Step by step: reaching a chosen lattice parameter a in YAl5N6 (P-3m1) by changing the pressure

Here we search for the pressure that gives YAl5N6 (P-3m1) a lattice parameter a of 2.940 Å, with a tolerance of 0.003 Å, by running PET-MAD-S 1.6 calculations in UPET. Runs are available at 0, 4, 8 and 12 GPa and at no other settings.

The first run, at 0 GPa, gives 2.974 Å. The value so far is too high. We know that pressure usually shortens the lattice parameters, so the next setting to try is 4 GPa. It gives 2.955 Å. A linear estimate from the last two runs points to about 7.2 GPa. The nearest setting available is 8 GPa, and there the result is 2.938 Å. At 8 GPa we get 2.938 Å, which meets the target. The search needed three runs.

To close this part, the following table gathers all the runs in the order they were carried out.

```
pressure (GPa)	a (Å)
0	2.974
4	2.955
8	2.938
```